# The formation energy of crystals that contain niobium: a search for a given value

Among 15 crystals that contain niobium, a crystal with a formation energy of −0.5949 eV/atom within 0.0300 eV/atom is sought. The candidates are calculated one after another with PBE in GPAW. As a starting point, the mean nearest-neighbour distance of each candidate, as determined in earlier calculations, is shown below.

| candidate | structure | mean nearest-neighbour distance (Å) |
|---|---|---|
| NbN | wurtzite | 1.9785 |
| TaNbMo2P4 | P3m1 | 2.4937 |
| Hf2Nb4B5 | C2 | 2.2807 |
| Nb2WMo | Cmm2 | 2.7477 |
| Zr2TaNbN4 | P-6m2 | 2.2305 |
| NbMoN2 | R-3m | 2.1852 |
| Ti7Nb | Im-3m | 2.8186 |
| NbNiSi | P4_222 | 2.4404 |
| TaNbMo2P4 | Amm2 | 2.4838 |
| ZrTiNb2Si4 | Pmmm | 2.6139 |
| NbAlCoCu | P4mm | 2.5303 |
| TaNbGaCo3 | P-6m2 | 2.5002 |
| TiNbC | R3m | 2.1377 |
| TiNb3SiC3 | P3m1 | 2.2501 |
| Ti3NbSi2Ge2 | Pmmm | 2.6129 |

In earlier results for crystals that contain niobium, crystals with a larger mean nearest-neighbour distance were mostly found to have a higher formation energy, and this was taken into account in choosing the next candidate. The search is begun with NbN, giving −0.7824 eV/atom. This result is too low, so a crystal with a larger mean nearest-neighbour distance is taken next: TiNbC, with a mean nearest-neighbour distance of 2.1377 Å. It gives −0.5969 eV/atom. With −0.5969 eV/atom, TiNbC meets the target, after two runs in total.